**Target mean nearest-neighbour distance of Ge2N2O (Imm2): search over the share of Ge replaced by Si**

The aim is to find the share of Ge replaced by Si at which the mean nearest-neighbour distance of Ge2N2O (Imm2) reaches 1.698 Å within 0.003 Å. Each run uses PBE in VASP 6.6.1. Only the settings 0, 25, 50, 75 and 100 % are available for calculation.

A first calculation at 50 % gives 1.707 Å. The value lies too high. To find which way to go, the next run is at 0 %, and it gives 1.807 Å. This step went the wrong way. At 75 %, on the opposite side, the result is 1.693 Å. The results for 50 % and 75 % lie on either side of the target of 1.698 Å. These two settings are neighbours in the available set. Both results miss the tolerance. The nearer one belongs to 75 % and equals 1.693 Å. The target would be reached at about 66 % on a straight line between them.